Search over biaxial strain in the (110) plane for a given band gap of CsBr (CsCl type)

The aim is to find the biaxial strain in the (110) plane at which the band gap of CsBr (CsCl type) reaches 4.49 eV, to within 0.01 eV. This is answered with WC calculations in Elk 10.4.9. The crystal structures were relaxed beforehand with PBEsol, a different method from the one used for the values here. Only the settings -2.4, -1.2, 0, +1.2 and +2.4 % are available for these runs.

Run one is made at -1.2 % and gives 4.47 eV. This is below the target, and a single run does not show which way to move, so a second run is made at -2.4 %. It gives 4.49 eV. The result is within tolerance, which concludes the search.